To find the thickness of a film with (110) faces at which InAs (zinc blende) has a minimum direct gap of 1.447 eV, within 0.010 eV, a series of HSE06 calculations was run in VASP. Before these calculations, all structures were relaxed with PBE. Only the settings 4.4, 6.5, 8.7 and 10.9 Å were available for the runs.

We start at 10.9 Å, where the calculation yields 1.195 eV. The opening run sat at one end of the available settings, and the value it produced was too low. The remaining candidates all lie on one side, so 6.5 Å comes next. Its result is 1.445 eV. The value is close enough to the target, and the search ends after two runs.